Finding the biaxial strain in its plane that gives GaSbSe3 (single layer) the wanted work function

Question: at which biaxial strain in its plane does GaSbSe3 (single layer) reach a work function of 4.09 eV, to within 0.02 eV? The answer comes from PBE calculations run in GPAW. Runs exist for 0, +1, +2 and +3 % and for no other settings.

A first calculation at 0 % comes out at 4.03 eV.

At the end of the range, the first run gave a value that is too low. That leaves settings on one side only. Next is +1 %, which gives 4.13 eV.

No setting hits the target of 4.09 eV. The results for 0 % and +1 %, which are neighbours, lie on either side of it, but neither is within the tolerance. The closer of the two is +1 %, with 4.13 eV. A straight line between the two results reaches the target at about +0.6 %.